We seek the biaxial strain in the (001) plane at which the effective electron mass of YTaO4 (P2_1) reaches 1.34 mₑ within 0.01 mₑ, using calculations with PBEsol in VASP 6.6.1. Calculations are available only at -2, -1, 0, +1 and +2 %.

The calculation at 0 % comes first and gives 1.38 mₑ.

The result is above the target. To find the direction, a second run is made at +2 %, which gives 1.32 mₑ.

A straight line through the last two runs reaches the target at about +1.3 %. The nearest available setting, +1 %, gives 1.34 mₑ.

The result matches the target of 1.34 mₑ within tolerance, and no further runs are needed.